**Finding the strain along [11-20] under uniaxial stress that gives CsBa2AsCl2 (P-6m2) a wanted volume per atom**

Our aim is to tune the strain along [11-20] under uniaxial stress until the volume per atom of CsBa2AsCl2 (P-6m2) equals 39.61 Å³ within 0.02 Å³, with every step computed using PBE in Quantum ESPRESSO 7.5. Runs can be made at 0, +0.75, +1.5 and +2.25 %, but not at values in between or beyond these.

We begin at 0 %, where the calculation yields 39.37 Å³. The result up to this point is too low. It is known that stretching a crystal usually gives it more volume, so the setting has to be shifted accordingly, and with +0.75 % the calculation gives 39.49 Å³. Drawing a straight line through the two latest results, we expect the target near +1.50 %. We therefore run at +1.5 %, the closest setting available, and obtain 39.62 Å³. The run at +1.5 % gives 39.62 Å³, which meets the target of 39.61 Å³. In total, three runs were needed.